To see where the volume per atom of Ta2O5 (C2/m) comes to 13.04 Å³ within 0.07 Å³, I varied the pressure and calculated each case with PET-OMAD-S in UPET. I can't choose the setting freely. The runs can be done at 0, 3, 6 and 12 GPa and at no other values.

At 0 GPa, the first result was 18.12 Å³. The value so far was too high. Since pressure lowers the volume per atom, I knew which side to go to, and the next run at 3 GPa gave 13.17 Å³. Still not far enough, so I pushed on to 6 GPa, which gave 13.00 Å³. This is close enough to 13.04 Å³, and the search ended with that run. Exactly 13.04 Å³ should be reached near 5.29 GPa, interpolating between the results.